We have 14 crystals that contain calcium, and we want to find one with an effective electron mass of 0.742 mₑ, within 0.030 mₑ. The effective electron mass is calculated with PBE in GPAW, one candidate at a time. The atomic positions and cell shapes come from an earlier relaxation with PBEsol.

Before we begin, it helps to look at the minimum direct gap of each candidate. The values come from earlier calculations and are shown below.

| candidate | structure | minimum direct gap (eV) |
|---|---|---|
| SrCaTi2O6 | Imm2 | 2.348 |
| CaBe2P2 | P-3m1 | 1.453 |
| CaPbS2 | R-3m | 1.734 |
| BaCa2Ti3O9 | Cmmm | 2.114 |
| Ca2ZrTiO6 | P4mm | 3.144 |
| CaCu2SnSe4 | I-42m | 0.361 |
| CaLa2TiO6 | P2_1/c | 3.389 |
| BaCaHf2O6 | I-42m | 4.186 |
| CaCu2SiTe4 | I-42m | 1.253 |
| SrCaTi2O6 | Amm2 | 2.475 |
| CaZnSe2 | P3m1 | 1.472 |
| Ca2HfSnO6 | P4/mmm | 3.327 |
| CaSnO3 | cubic perovskite | 2.813 |
| Ca3HgO4 | P4/mmm | 1.150 |

Earlier results for crystals that contain calcium show that those with a larger minimum direct gap mostly have a larger effective electron mass as well. We can use this to guide our choice among the candidates.

The first candidate is CaBe2P2. Its effective electron mass comes out as 0.407 mₑ. Since the value is too low, a crystal with a larger minimum direct gap is chosen next. This is SrCaTi2O6 (Imm2), with 2.348 eV, and it gives 0.760 mₑ. Because this result is within the tolerance, this crystal is the one we were looking for.